### Finding the biaxial strain in the (001) plane that gives GeO2 (rutile) a chosen minimum direct gap

Here we look for the biaxial strain in the (001) plane at which the minimum direct gap of GeO2 (rutile) equals 3.554 eV, within 0.020 eV, based on HSE06@PBE calculations in GPAW 26.7.0. Each crystal structure had first been relaxed with PBEsol, and these calculations build on that. Runs are available only at the following settings: -1.2, 0, +1.2 and +2.4 %.

The first calculation is done at +2.4 % and comes out at 3.199 eV.

Since the first value, taken at one end of the available settings, was too low, the remaining candidates all lie on a single side. Next comes 0 %, and it gives 3.415 eV.

From a straight line through the two latest results, the target should be reached at roughly -1.5 %. At -1.2 %, the nearest setting available, the result is 3.556 eV.

That is within the tolerance, so the search ends here.